**Target electron affinity in films with (010) faces**

Which of 10 films with (010) faces has an electron affinity of 4.171 eV, within 0.060 eV? We calculate the electron affinity for one candidate at a time with PBE+D3 in CP2K 2026.2. Before these calculations, all structures had been relaxed with PBEsol. Below is the band gap for each candidate. These values come from earlier calculations.

```
candidate       crystal structure                   film  band gap (eV)
SiGe2Sn(010)                 Fmm2        9.9 Å, H-capped            0.6
InAlN2(010)                Pna2_1                  6.6 Å            1.3
MgZn3O4(010)                   Cm                  4.9 Å            1.9
CsPbBr3(010)                 Pnma                  4.5 Å            3.8
CdAs(010)                    Pbca                  7.8 Å            0.7
Si2N2O(010)                     –  8 Å, N at the surface            3.0
AlGaInAs3(010)               Imm2                  8.2 Å            1.0
Si6P2N4O3(010)                  –  8 Å, P at the surface            1.4
GaAlN2(010)                    Cm                  7.9 Å            2.3
SrCa3O4(010)                 C2/m                  3.4 Å            2.3
```

In earlier results for films with (010) faces, the band gap and the electron affinity mostly move in opposite directions. A larger band gap points to a smaller electron affinity. This guides the search.

The search begins with Si6P2N4O3(010), which gives 4.051 eV. The result is below the target. Next is InAlN2(010), whose band gap is smaller, at 1.3 eV. It gives 4.204 eV. The search is complete. This is the crystal it was looking for.